### The ionisation energy of films that contain zinc: a search for a set value

Here we have 8 films that contain zinc. We want one whose ionisation energy is 6.308 eV, give or take 0.070 eV. The runs use r2SCAN+rVV10 in VASP 6.6.1, one candidate at a time. The crystal structures were relaxed beforehand with PBEsol.

Below is the band gap of each candidate, as found in earlier calculations.

| candidate | crystal structure | film | band gap (eV) |
|---|---|---|---|
| Mg3Zn5Sn2O10(11-20) | – | 8 Å, Sn at the surface | 2.162 |
| MgZnSe2(11-20) | P3m1 | 8.2 Å | 2.964 |
| BaZnAsF(100) | P4/nmm | 8.4 Å | 1.343 |
| Zn2SeS(11-20) | R3m | 5.8 Å | 2.504 |
| MgZn4S5(100) | I-4 | 17.1 Å | 2.066 |
| MgZnO2(001) | I4_1/amd | 10.6 Å | 1.939 |
| MgZn2S3(11-20) | R3m | 3.8 Å | 3.745 |
| ZnSnSb2(110) | I-42d | 4.4 Å | 0.633 |

The band gap helps us here. In earlier results for films that contain zinc, crystals with a larger band gap mostly also had a higher ionisation energy.

First we calculate BaZnAsF(100). Its ionisation energy is 3.764 eV. This is too low. So we pick a crystal with a larger band gap: MgZn2S3(11-20), with 3.745 eV. It gives 6.687 eV. The result is too high. A crystal with a smaller band gap should help. We choose MgZnSe2(11-20), at 2.964 eV, and get 6.350 eV. So this is the crystal we were looking for.